Among 10 crystals of space group Imm2, we searched for one with a band gap of 1.0 eV, within 0.1 eV, calculating the band gap with HSE06 in the unnamed code for one candidate at a time. The calculations were carried out on structures relaxed with PBEsol.

The table below gives the known mean atomic mass of each candidate.

```
candidate,mean atomic mass (u)
GaIn2P3,65
ScAlInAs3,69
AlGaInSb3,96
KCrBiO3,58
SiGeSnCO8,30
SiGeSnPbO8,46
YTaO4,56
TiSiGeSnO8,33
Ga2InAs3,80
Ga2InN3,49
```

The selection relied on a trend observed earlier for crystals of space group Imm2: where the mean atomic mass was higher, the band gap was mostly smaller.

The calculation for YTaO4, the first candidate, yielded 6.0 eV. This result was too high, so a crystal with a higher mean atomic mass was taken next: AlGaInSb3, with 96 u, gave 1.0 eV. This crystal was accordingly the one sought, and no further candidates were examined after two runs.